There are 15 crystals that contain silicon. We need one with a band gap of 4.44 eV within 0.20 eV. Each candidate is run separately with HSEsol in the unnamed plane-wave code. All geometries come from a prior relaxation with PBE. The mean atomic mass of each candidate is already known:

```
candidate            mean atomic mass (u)
SiGe (P6_3mc)                       50.36
Al4Ga4SiGe3O20 (P1)                 29.77
Sr3SiSe (P3m1)                      73.98
Hf3Si3N8 (P-6)                      52.27
Zr2TiSiO8 (Cmm2)                    32.20
SiSn3C4 (P-43m)                     54.03
ZrHfSi2O8 (Cmmm)                    37.82
Zr3Si3N8 (P-6)                      33.57
ZrHfSi2O8 (I-4)                     37.82
AlGaSiO5 (Pc)                       25.60
Si2GeSnO8 (Cmmm)                    31.29
Zr2HfSiO8 (Cmm2)                    43.08
SiGe (R-3m)                         50.36
Si3Sn (R3m)                         50.74
Si7SnC8 (R3m)                       25.71
```

Earlier results for crystals that contain silicon show that a higher mean atomic mass mostly goes with a smaller band gap. This guides the choice.

The first run is on Zr3Si3N8. It gives 3.17 eV.

The result is below target. We move to a lower mean atomic mass and pick AlGaSiO5 (25.60 u). Result: 5.54 eV.

A straight line through the last two results puts the target at a mean atomic mass of about 29.30 u. Of those left, Al4Ga4SiGe3O20 comes nearest (29.77 u). It gives 4.80 eV.

A linear estimate puts the target at about 31.80 u in mean atomic mass. The nearest candidate left is Zr2TiSiO8, with 32.20 u. Result: 3.67 eV.

Too low, so we look for a lower mean atomic mass. Si2GeSnO8 has 31.29 u. It gives 4.02 eV.

The search ends here without a match. The expected mean atomic mass lies between 29.77 u and 31.29 u. This follows from the data collected and the rule used to pick candidates. The untried candidates all lie outside this range. Al4Ga4SiGe3O20 came closest, with 4.80 eV.